## Finding the pressure that gives ZnO (wurtzite) a target Poisson's ratio

At what pressure does the Poisson's ratio of ZnO (wurtzite) reach 0.3977, to within 0.0020? This is answered with a series of PBEsol calculations in Quantum ESPRESSO. No intermediate settings are available, as runs are limited to 0, 2, 4, 6 and 8 GPa.

The first run, at 0 GPa, gives 0.3769. With the first run at the limit of the range giving too low a value, the remaining settings all lie on one side of it. Of these, 2 GPa is taken next. The result is 0.3878.

The last two runs, joined by a straight line, point to about 3.8 GPa. Running at the nearest available setting, 4 GPa, gives 0.3981. This meets the target of 0.3977 within the tolerance, which concludes the search.